Using CP2K 2026.2 with PBE, I searched for the thickness of a film with (010) faces at which the minimum direct gap of Hg2SeS (Cm) comes to 1.540 eV, within 0.040 eV. All structures come from an earlier relaxation with PBEsol. For this check, the available settings are 4.3, 6.4, 8.5 and 10.6 Å, so the answer has to come from one of those.

At 8.5 Å the result is 0.956 eV.

The value is below the target, but one run says nothing about the slope. A second run at 4.3 Å gives 1.516 eV.

That meets the target of 1.540 eV within the tolerance. The search is finished.